The aim is to find the biaxial strain in the (100) plane that brings the density of CdCu2SiTe4 (I-42m) to 5.954 g/cm³ with a tolerance of 0.010 g/cm³. Calculations are carried out at the HSE06 level in VASP. The settings considered here are limited to -4.5, -3, -1.5 and 0 %.

Starting at 0 %, we obtain 5.695 g/cm³. The present value is too low. Because stretching a crystal usually lowers its density, the appropriate next setting is -3 %, and this yields 5.874 g/cm³. A linear estimate from the two latest runs gives approximately -4.3 %. Running at the nearest available setting, -4.5 %, yields 5.956 g/cm³. This value meets the target within the tolerance, and no further calculations are required.